The question here is at which share of S replaced by Te the formation energy of Zn6SeS5 (P-4m2) reaches -0.805 eV/atom, within 0.020 eV/atom. We answer it with PET-OMAD-S calculations in UPET. The available settings are limited to 0, 40, 60, 80 and 100 %.

The first calculation is done at 60 %. It comes out at -0.542 eV/atom. Since the value is too high and one run shows no direction, we add a run at 40 %. It comes out at -0.616 eV/atom. The change helped but fell short, so we continue in the same direction to 0 %, which yields -0.799 eV/atom. This lies within the tolerance around the target of -0.805 eV/atom, and the search stops after three runs.

The following table gathers every run described so far, listed in the order they were made.

```
share replaced (%)  formation energy (eV/atom)
60                                      -0.542
40                                      -0.616
0                                       -0.799
```